# Finding the pressure that gives WTeO6 (P4/mmm) a chosen mean nearest-neighbour distance

For WTeO6 (P4/mmm), the task is to find the pressure at which the mean nearest-neighbour distance equals 1.8492 Å to within 0.0020 Å. The runs below are r2SCAN calculations done in VASP 6.6.1. The runs can only be made at the following settings: 0, 5, 10 and 15 GPa.

The search begins with a run at 0 GPa, which gives 1.8859 Å. At this point the value is too high. It is known that pressure usually brings the atoms closer together, so the search moves to 5 GPa. The result there is 1.8725 Å. The last two runs define a straight line, which crosses the target at about 13.7 GPa. At 15 GPa, the nearest available setting, the result is 1.8497 Å. That is close enough to 1.8492 Å, and no further runs are needed.